Ba2TiPbO6 (Amm2): reaching a set band gap by adjusting biaxial strain in the (001) plane

The question for Ba2TiPbO6 (Amm2) is at which biaxial strain in the (001) plane its band gap reaches 0.454 eV, within 0.030 eV. I am answering it with PBE calculations in CP2K 2026.2. Before these calculations, the structures had been relaxed with r2SCAN. I can only run calculations at the following settings: -1.5, 0, +1.5 and +3 %.

My first calculation was at 0 %. The result is 0.670 eV.
That is too high, but from one run I cannot yet say which way the setting should change. A second run at +1.5 % gives 0.452 eV.
This meets the target within the tolerance, so I concluded the search after two runs.